## Finding the share of Sn replaced by Hf that gives SnO2 (Pbcn) a chosen band gap

The aim is to find the share of Sn replaced by Hf that brings the band gap of SnO2 (Pbcn) to 3.037 eV, to within 0.200 eV. Each run is a calculation with r2SCAN+D3(BJ)-ATM in the unnamed plane-wave code. Structural relaxation was done beforehand with r2SCAN, a different method from that of the calculations themselves. Calculations are available only at 0, 25, 50, 75 and 100 %.

At 75 %, the first calculation gives 4.412 eV. The result lies above the target. Since one run cannot show the direction, a second one is made at 100 %. It yields 5.293 eV.

Drawing a straight line through the last two results puts the target near 36 %. The run is made at 25 %, the nearest available setting, and gives 3.030 eV. That is close enough to the target of 3.037 eV, and the search stops here.